The aim of this search is to find which of 12 crystals of space group P3m1 that contain nitrogen has a net spin moment per atom of 1.752 μB, within 0.070 μB. The net spin moment per atom is calculated with PBE in VASP 6.6.1 for one candidate at a time.

Earlier calculations give the volume per atom for each candidate, as shown in the following table.

<table>
<tr><th>candidate</th><th>volume per atom (Å³)</th></tr>
<tr><td>EuGeN2</td><td>16.163</td></tr>
<tr><td>ZrCrMoN3</td><td>10.387</td></tr>
<tr><td>Cu2BrN</td><td>16.680</td></tr>
<tr><td>EuSnAsN</td><td>22.855</td></tr>
<tr><td>TaCrN2</td><td>11.816</td></tr>
<tr><td>EuSiN2</td><td>14.047</td></tr>
<tr><td>Ti2CrCN2</td><td>9.467</td></tr>
<tr><td>VInAsN</td><td>18.621</td></tr>
<tr><td>Cr2W2P3N</td><td>12.662</td></tr>
<tr><td>TaNb4CrN6</td><td>10.540</td></tr>
<tr><td>TiV4CN4</td><td>9.003</td></tr>
<tr><td>EuSnN2</td><td>18.372</td></tr>
</table>

Earlier results for crystals of space group P3m1 that contain nitrogen indicate that a larger volume per atom mostly goes together with a larger net spin moment per atom. The choice of candidates was based on this.

For ZrCrMoN3, the first candidate, the net spin moment per atom is 0.000 μB. With the result too low, VInAsN is chosen next for its larger volume per atom of 18.621 Å³. It gives 0.264 μB. The value falls short of the target, and the search therefore moves to a larger volume per atom. For EuSnAsN, with a volume per atom of 22.855 Å³, the result is 1.759 μB. With this result the search is complete: this crystal is the one that was looked for, and it took three runs to find it.